## A hunt through crystals of space group P-6m2 for a given shear modulus

The task: find, among 11 crystals of space group P-6m2, a crystal whose shear modulus comes within 2.00 GPa of 22.26 GPa. MACE 0.3.16 computes one candidate after the other with MACE-MPA-0+D3(BJ). Earlier work has calculated the mean nearest-neighbour distance for all candidates. The table lists them.

| candidate | mean nearest-neighbour distance (Å) |
|---|---|
| MgSc2SiO6 | 1.8758 |
| Lu2YGaO6 | 2.0842 |
| Al2SeS | 2.3811 |
| Y2GaInS6 | 2.5136 |
| WMoTe4 | 2.7235 |
| AlGaIn2Se6 | 2.5639 |
| Lu2ScGaO6 | 2.0348 |
| AlGaIn2S6 | 2.4260 |
| AlGaIn2O6 | 1.9705 |
| Y4As2O3 | 2.4478 |
| Hf2SO | 2.3721 |

The search draws on a trend in earlier results for crystals of space group P-6m2. Those with a larger mean nearest-neighbour distance mostly show a lower shear modulus. AlGaIn2Se6 goes first, with a shear modulus of 15.37 GPa. Too low. We turn to Y2GaInS6, whose mean nearest-neighbour distance is smaller at 2.5136 Å, and obtain 16.84 GPa. To raise the value, we try Y4As2O3, with a mean nearest-neighbour distance of 2.4478 Å, which is smaller. It returns 20.71 GPa. That matches the target of 22.26 GPa, and the search ends after three runs.